Which biaxial strain in the (001) plane gives MgZnO2 (P4/mmm) a band gap of 1.498 eV, within 0.020 eV? We address this with LDA calculations in CP2K 2026.2. Calculations are available only at -0.75, 0, +0.75 and +1.5 %.

The first run, at -0.75 %, gives 1.645 eV. The opening run, at an extreme setting, returns too high a value. This leaves settings on one side only. With +0.75 %, the result is 1.460 eV. The target lies between the results at -0.75 % and +0.75 %, so the next run is at 0 %, between the two. It gives 1.551 eV. The target of 1.498 eV lies between the results for 0 % and +0.75 %. These are neighbouring settings. Neither result lies within the tolerance. The closest is +0.75 %, with 1.460 eV. Linear interpolation reaches the target at about +0.44 %.